**Search for a given density among crystals that contain niobium**

Which of 9 crystals that contain niobium has a density of 4.3 g/cm³, within a tolerance of 0.3 g/cm³? To answer this, the density is computed for each candidate in turn with PBE in VASP 6.6.1.

For all candidates, the mean atomic mass is available beforehand and appears in the table that follows.

```
candidate	structure	mean atomic mass (u)
Nb4WSi	P4/mcc	97.3
Ta2NbC3	Pmc2_1	81.8
NbWMoSi6	I4mm	60.1
NbAlO4	Cmc2_1	30.6
Sc2NbVSi4	Pm	43.3
Ba2YNbO6	Fm-3m	55.2
HfTaNb2N4	P4mm	75.2
Sr3Hf2NbO9	P4/mmm	57.1
Zr2NbN3	P-3m1	52.9
```

Prior results for crystals that contain niobium suggest that the density is mostly higher where the mean atomic mass is higher, and the search makes use of this relation. The search begins with Sr3Hf2NbO9, for which the calculation gives 6.8 g/cm³. As the result is too high, Sc2NbVSi4 is chosen next, its mean atomic mass of 43.3 u being lower. It produces 4.5 g/cm³. With this value the search is complete, as this crystal meets the requirement.